For YSc4GaN6 (P4mm), the pressure is sought that gives a minimum direct gap of 1.004 eV to within 0.004 eV. Each setting is evaluated with HSE06 in VASP 6.6.1. The crystal structures were relaxed beforehand with PBEsol. Calculations are available only at 0, 3, 6 and 9 GPa, so the question can be answered only for these settings.

A first calculation is made at 3 GPa and gives 0.967 eV.

With the result below the target and no direction yet known, a second run at 6 GPa is needed. It gives 0.936 eV.

A linear estimate based on the last two results gives about −0.6 GPa. At 0 GPa, the nearest available setting, the value is 1.002 eV.

In total three runs were needed, as this result falls within the tolerance.